The question is which of 11 crystals that contain cadmium has a Debye temperature of 173 K, within 7 K. The Debye temperature is calculated with PBEsol in the unnamed plane-wave code, one candidate after the other. For all candidates, the mean atomic mass is known in advance:

<table>
<tr><th>candidate</th><th>mean atomic mass (u)</th></tr>
<tr><td>Cd4SO3 (Pm-3m)</td><td>66</td></tr>
<tr><td>CdAg2SnTe3S (Cm)</td><td>108</td></tr>
<tr><td>AlGa2Cd3Bi3Te3 (Cm)</td><td>126</td></tr>
<tr><td>CdPbP2 (I-42d)</td><td>95</td></tr>
<tr><td>SrCd2F6 (P-3m1)</td><td>47</td></tr>
<tr><td>Cd5PbS6 (C2/m)</td><td>80</td></tr>
<tr><td>BeCdSi2As4 (I-4)</td><td>60</td></tr>
<tr><td>BeCd5Se3S3 (P3m1)</td><td>75</td></tr>
<tr><td>Ga2CdS4 (I-4)</td><td>54</td></tr>
<tr><td>Zn2Cd3Te3S2 (R3m)</td><td>91</td></tr>
<tr><td>Mg3ZnCd2Te6 (P31m)</td><td>94</td></tr>
</table>

In earlier results for crystals that contain cadmium, the mean atomic mass and the Debye temperature mostly move in opposite directions. A higher mean atomic mass points to a lower Debye temperature. This guides the search.

1. The search begins with SrCd2F6, which gives 319 K.
2. Above the target, so we move to a higher mean atomic mass. CdPbP2 has 95 u and gives 229 K.
3. Linear estimate: a mean atomic mass of about 125 u. Nearest remaining candidate: AlGa2Cd3Bi3Te3 (126 u). Result: 175 K.

The search is complete. This is the crystal it was looking for.